## Finding the biaxial strain in the (001) plane that gives WSiGe (I4mm) a set minimum optical phonon frequency

At which biaxial strain in the (001) plane does WSiGe (I4mm) reach a minimum optical phonon frequency of 144.6 cm⁻¹, within 0.9 cm⁻¹? SevenNet-l3i5 calculations in SevenNet answer this. Runs are possible only at -0.75, 0, +0.75 and +1.5 %.

A first run at 0 % yields 157.1 cm⁻¹. The value exceeds the target. A second run at +1.5 %, to find the direction, gives 144.5 cm⁻¹. The result is close enough to 144.6 cm⁻¹, so the search is complete after two runs. Between the runs, an interpolation puts exactly 144.6 cm⁻¹ at about +1.488 %.